The task is to find the biaxial strain in its plane that gives CdIBr (single layer) a band gap of 2.73 eV, to within 0.01 eV. The band gap is calculated with WC in SIESTA 5.4.2. Only the settings -0.8, 0, +0.8 and +1.6 % can be computed.

Starting at 0 %, we obtain 2.68 eV. The first result is too low. A second run at −0.8 % is needed to see the trend, and it gives 2.62 eV. By a linear estimate, the target lies at about +0.67 %. The closest setting we can use is +0.8 %, which gives 2.73 eV. This value is close enough to the target of 2.73 eV. No further run is needed.

The runs discussed so far are summarised in the table below, in the sequence in which they were performed.

\begin{tabular}{lr}
\hline
strain (\%) & band gap (eV) \\
\hline
0 & 2.68 \\
-0.8 & 2.62 \\
0.8 & 2.73 \\
\hline
\end{tabular}